Using Quantum ESPRESSO with PBEsol, a series of runs is made to locate the strain along [010] under uniaxial stress at which the volume per atom of CaZr3Pb2O9 (Amm2) matches 14.248 Å³ to within 0.009 Å³. Runs may be carried out at -2, -1, 0, +1 and +2 %, and at no other settings.

The search begins at +1 %, where the value is 14.356 Å³. It is known that stretching a crystal usually gives it more volume. With the present value too high, the search therefore moves to -1 %, which returns 14.265 Å³. Still short of the target, though heading the right way, so the next run goes on to -2 %. The result is 14.222 Å³. The target of 14.248 Å³ falls between the results for -2 % and -1 %, two neighbouring settings, and outside the tolerance of both. The search therefore closes with no setting found. The nearest result is 14.265 Å³, from -1 %, and a straight-line estimate places the target at about -1.4 %.